The question is at which strain along [0001] under uniaxial stress the density of Ta2C (CdI2 type) reaches 15.125 g/cm³, within 0.010 g/cm³. I answer it with PBEsol calculations in the unnamed plane-wave code. The set of settings I can compute is fixed to 0, +1, +2 and +3 %, and no other setting can be checked.

My first calculation is at 0 %, with a result of 15.205 g/cm³. The result so far is too high. Since stretching a crystal usually lowers its density, I move to +2 %, which gives 15.039 g/cm³. The linear estimate from the last two runs is about +1.0 %. The closest setting is +1 %. It gives 15.122 g/cm³. This is close enough to 15.125 g/cm³, so no further run is needed.